**Finding the biaxial strain in the (11-20) plane that gives ZrCo2Si6 (P-3m1) the wanted strain normal to the plane**

I want to know at which biaxial strain in the (11-20) plane the strain normal to the plane of ZrCo2Si6 (P-3m1) comes to 1.87 %, within 0.20 %. To find out, I run PBEsol calculations in SIESTA. For this question, I am limited to -2, -1, +1 and +2 %.

At −1 % the calculation gives 0.94 %.

My result is too low at this point. Since a crystal that is stretched in a plane usually gets thinner across it, the next setting should be −2 %. It gives 1.89 %. This result lies within the tolerance of the target value, so no further run is needed.